Among 13 point defects in crystals that contain nitrogen, which one has a defect formation energy of 2.960 eV, within 0.400 eV? I find out with PBEsol calculations in VASP, one crystal at a time.

From earlier calculations I already know the outward shift of the neighbours of every candidate:

| candidate | crystal structure | defect | mean outward shift of neighbours (Å) |
|---|---|---|---|
| AlIn2N3 | P3m1 | Al-on-In antisite (site 1 of 2), cell of 24 atoms | -0.19 |
| Zr3Si3N8 | R3 | Zr vacancy, cell of 27 atoms | 0.05 |
| Al2Ga3InP3N3 | P31m | P vacancy (next to 1 Al and 3 Ga), cell of 35 atoms | -0.10 |
| Sc2Al2InN5 | R-3m | Al vacancy, cell of 39 atoms | 0.12 |
| Zr3HfNbN5 | Cm | Zr vacancy (site 3 of 3), cell of 29 atoms | 0.07 |
| GaAlN2 | P3m1 | Al-on-Ga antisite, −2% biaxial strain in the (0001) plane, cell of 36 atoms | -0.04 |
| ZrHfTiN3 | P3m1 | Hf vacancy, cell of 23 atoms | 0.09 |
| GaInN2 | P3m1 | N vacancy (next to 3 Ga and 1 In), cell of 35 atoms | 0.03 |
| Mg2AlIN2 | I-4m2 | Mg-on-Al antisite, cell of 30 atoms | 0.18 |
| ScAlN2 | Cm | N vacancy (site 1 of 6), cell of 35 atoms | 0.07 |
| Al2Ga2InN5 | Cm | Al vacancy (site 2 of 2), cell of 29 atoms | 0.25 |
| Ta4NbN5 | P-6m2 | Ta vacancy (site 2 of 2), cell of 39 atoms | 0.07 |
| ZrHfN2 | P-6m2 | Hf vacancy, cell of 35 atoms | 0.11 |

In earlier results for point defects in crystals that contain nitrogen, the outward shift of the neighbours and the defect formation energy mostly rise together: a larger outward shift of the neighbours usually means a higher defect formation energy. I let this guide the search.

I start with the N vacancy in ScAlN2. The calculation gives 3.897 eV. This is too high, so I take a crystal with a smaller outward shift of the neighbours next: the Zr vacancy in Zr3Si3N8, whose outward shift of the neighbours is 0.05 Å. It gives 11.059 eV. This does not follow the rule of thumb: the result for the Zr vacancy in Zr3Si3N8 is further from the target. So outward shift of the neighbours is not everything, and the search goes on. I need a lower value, so I go to a crystal with a smaller outward shift of the neighbours. For the Al-on-In antisite in AlIn2N3, with -0.19 Å, I get -2.944 eV. The last two results, joined by a straight line, point to an outward shift of the neighbours of about -0.09 Å. I pick the P vacancy in Al2Ga3InP3N3, the nearest remaining candidate with -0.10 Å, which gives 1.274 eV. I draw a straight line through the last two points and read off an outward shift of the neighbours of about -0.06 Å. Among those left, the Al-on-Ga antisite in GaAlN2 (-0.04 Å) is nearest, and I get -1.864 eV. The rule of thumb fails for the Al-on-Ga antisite in GaAlN2, whose result moved away from the target. Clearly outward shift of the neighbours does not decide everything. I continue. I need a higher value, so I go to a crystal with a larger outward shift of the neighbours. For the N vacancy in GaInN2, with 0.03 Å, I get 2.638 eV. So this crystal is the one I wanted, and I stop here.